**Effect of biaxial strain in the (11-20) plane on the minimum direct gap of GaInO3 (R32)**

At what biaxial strain in the (11-20) plane does the minimum direct gap of GaInO3 (R32) come to 1.66 eV, within 0.01 eV? Calculations with PBE in VASP answer this. Results are available solely for -1.5, -1, -0.5 and 0 %.

Run one, at 0 %, gives 1.57 eV. The next run uses −1 % and gives 1.63 eV. It lies on the only remaining side, because the first run, at an extreme setting, was too low.

A linear estimate places the target at about −1.50 %. The run at the nearest setting, −1.5 %, yields 1.66 eV. As this lies within the tolerance, no further runs are needed. The search took three runs.